**Search of crystals that contain rubidium for a crystal of given shear modulus**

Which of 9 crystals that contain rubidium has a shear modulus of 25.53 GPa, within 4.00 GPa? I calculate the shear modulus one candidate at a time with MACE-MPA-0 in MACE.

For each candidate, the formation energy is already known from earlier calculations:

```
candidate	structure	formation energy (eV/atom)
RbBiSe2	R-3m	-0.801
RbGaSiO4	P6_3	-2.496
RbScSiO4	P6_3	-3.047
Rb2Ca2SbAs	P4mm	-0.829
Rb2TaNbO6	Fm-3m	-2.609
RbPb2AsBr2	P-6m2	-0.893
Rb3K3Ag2O2	Pmmm	-0.604
Rb2LaLuS4	C2/m	-1.859
Rb2TaNbO6	P4/mmm	-2.607
```

Among crystals that contain rubidium, a higher formation energy has mostly gone with a lower shear modulus in earlier results. This guides which candidate I try next.

I start with Rb3K3Ag2O2, which gives 10.28 GPa.

Too low. I pick Rb2Ca2SbAs, with a lower formation energy of −0.829 eV/atom, and get 10.96 GPa.

Below the target, so the next candidate should have a lower formation energy. RbPb2AsBr2, at −0.893 eV/atom, gives 10.89 GPa.

RbPb2AsBr2 moved the result further from the target, so the formation energy alone is not a reliable guide. Since the value falls short, I move to a lower formation energy and choose Rb2LaLuS4 (−1.859 eV/atom). The result is 23.84 GPa.

This is the crystal I was looking for, so the search ends here.